At which share of Pt replaced by Ni does the formation energy of PtAs2 (Pa-3) come to −0.47 eV/atom, within 0.01 eV/atom? We answer this with PBEsol calculations in VASP. We can only run the calculation at 0, 25, 50, 75 and 100 %.

The first run, at 100 %, gives −0.29 eV/atom. A first run at the outermost setting gave a value that was too high. The only way to go from there is toward the other end, so we tried 75 % next and got −0.34 eV/atom.

Drawing a straight line through the last two results puts the target at about 10 %. We run at 0 %, the closest setting available, and get −0.55 eV/atom. A straight line through the last two runs reaches the target at about 29 %. The nearest available setting is 25 %, which gives −0.47 eV/atom. That is inside the tolerance for a target of −0.47 eV/atom, so we stop after four runs.